# W (bcc): finding the biaxial strain in the (001) plane that gives a chosen mean nearest-neighbour distance

Using rVV10 in Quantum ESPRESSO, I searched for the biaxial strain in the (001) plane that brings the mean nearest-neighbour distance of W (bcc) to 2.7306 Å, within 0.0020 Å. The available settings are -4.5, -3, -1.5 and 0 %. No runs are possible between or beyond these values.

The first run, at −1.5 %, gave 2.7564 Å.

At this point the result was too high. It is known that stretching a crystal usually moves its atoms apart, and that told me which side to search on. The next setting was −4.5 %, with a result of 2.7315 Å.

Since this lies within the tolerance, no further runs were needed. The search took two runs in total.